For SiGe3O8 (Immm), we are looking for the biaxial strain in the (001) plane that gives a strain normal to the plane of −0.375 % within 0.080 %. Each run is a PBE+D3(BJ) calculation in CP2K. Runs are only possible at -3, -1.5, +1.5 and +3 %.

We started at −3 % and got 0.802 %. Our current value is too high, and a crystal that is stretched in a plane usually gets thinner across it. That tells us which side to search, so the next setting was −1.5 %, giving 0.390 %. Following a straight line through the last two runs, the target should be near +1.3 %. At +1.5 %, the nearest setting available, we get −0.359 %. This meets the target of −0.375 % within the tolerance, and the search is finished.